Search for a specified maximum zone-centre phonon frequency without LO shift among crystals that contain niobium

This memo describes a search among 9 crystals that contain niobium for one with a maximum zone-centre phonon frequency without LO shift of 413.65 cm⁻¹, within 20.00 cm⁻¹. Candidates are calculated one by one with PET-MAD-S 1.6 in UPET 0.3.1.

For all candidates, the mean atomic mass is available in advance, as given in the following table.

| candidate | structure | mean atomic mass (u) |
|---|---|---|
| TaNbP2O10 | Pm | 35 |
| TaNbP2 | P-6m2 | 84 |
| TaNbBi2O10 | Pm | 61 |
| HfTaNbN3 | I4mm | 82 |
| TiNbAlC | P6_3mc | 45 |
| Nb2GeSe | Imm2 | 84 |
| Ta2NbN3 | Imm2 | 83 |
| HfNb3N4 | Pmm2 | 64 |
| Ti2NbVSi4 | Pmmm | 44 |

Previous results for crystals that contain niobium suggest that a higher mean atomic mass is mostly accompanied by a lower maximum zone-centre phonon frequency without LO shift. The next candidate is chosen on this basis. A first calculation, for Ta2NbN3, gives 715.78 cm⁻¹. Since the result exceeds the target, the next candidate should have a higher mean atomic mass. This is TaNbP2 (84 u), which gives 413.39 cm⁻¹. This is the crystal that was sought, and the search ends.